To find which of 9 crystals of space group I4/mmm has a Debye temperature of 566.3 K within 10.0 K, candidates are calculated one at a time with PET-OMat-S in UPET.

Below, each candidate is listed with its mean atomic mass, which is known beforehand.

| candidate | mean atomic mass (u) |
|---|---|
| Nb5W3C8 | 69.5 |
| Ba2Ca3As2O2 | 64.1 |
| Sc4InN5 | 36.5 |
| AlCuPd2 | 75.8 |
| Nb4Sn3 | 104.0 |
| Fe2Ni | 56.8 |
| Mn4Pt5 | 132.8 |
| TiAl4Co6Mo | 50.4 |
| ZnPb2Te2Se | 135.7 |

Among crystals of space group I4/mmm, a higher mean atomic mass has mostly gone with a lower Debye temperature in earlier results, and the search uses this as a guide.

1. The first candidate is Mn4Pt5, with a Debye temperature of 255.7 K.
2. Too low, so AlCuPd2 is tried next, with a lower mean atomic mass of 75.8 u. Its result is 344.6 K.
3. The result is below the target. The next candidate, Sc4InN5, has a lower mean atomic mass of 36.5 u and gives 726.4 K.
4. Joining the last two results with a straight line points to a mean atomic mass of roughly 53.0 u. Of those left, TiAl4Co6Mo, at 50.4 u, is nearest. It gives 531.1 K.

The search ended without a match. Judging by the results so far and the rule that guided the search, the wanted crystal should have a mean atomic mass between 36.5 u and 50.4 u, but none of the untried candidates falls in that range. The closest result was that of TiAl4Co6Mo, at 531.1 K.